Calculations with PBE in the unnamed plane-wave code were used to find at which strain along [010] under uniaxial stress the density of Fe3CoB2 (Fmm2) came to 7.682 g/cm³, within 0.006 g/cm³. No runs were possible at settings other than 0, +0.8, +1.6 and +2.4 %.

The starting point was 0 %, where the value came out as 7.727 g/cm³. The value so far was too high. Since stretching a crystal usually lowers its density, the next run used +0.8 %, which gave 7.696 g/cm³.

Continuing the same way, the next run was made at +1.6 %, giving 7.665 g/cm³. No setting met the target. The target of 7.682 g/cm³ lay between the results for the neighbouring settings +0.8 % and +1.6 %, but neither result was within the tolerance. The closest was +0.8 %, with 7.696 g/cm³. A straight line between the two results reaches the target at about +1.16 %.

The table below lists all runs described above, in the order in which they were made.

```
strain (%)	density (g/cm³)
0	7.727
0.8	7.696
1.6	7.665
```